Out of 10 crystals of three elements, we want the one with a maximum zone-centre phonon frequency without LO shift of 342.6 cm⁻¹, within 20.0 cm⁻¹. Calculations use SevenNet-0 in SevenNet 0.13.0 and treat one candidate at a time.

From earlier calculations we have the following values of mean nearest-neighbour distance for the candidates.

| candidate | structure | mean nearest-neighbour distance (Å) |
|---|---|---|
| MgPtSb | half-Heusler | 2.752 |
| AlCoNi | half-Heusler | 2.371 |
| NbSbS4 | Cmmm | 2.492 |
| Pd3PtTe4 | P-3m1 | 2.783 |
| Sc2CdO4 | spinel | 2.149 |
| TiNbSi4 | Amm2 | 2.532 |
| TiV3O8 | P2/m | 1.925 |
| GaInN2 | P-4m2 | 2.042 |
| NbWC | P4/nmm | 2.117 |
| Ta2SO4 | C2/m | 1.983 |

What we know from crystals of three elements is that a larger mean nearest-neighbour distance tends to come with a lower maximum zone-centre phonon frequency without LO shift. The choice of candidates follows from this. Starting with Sc2CdO4, we find a maximum zone-centre phonon frequency without LO shift of 617.8 cm⁻¹. The value exceeds the target, so NbSbS4, with a larger mean nearest-neighbour distance of 2.492 Å, comes next and gives 352.6 cm⁻¹. We have found the crystal we were looking for, after two runs.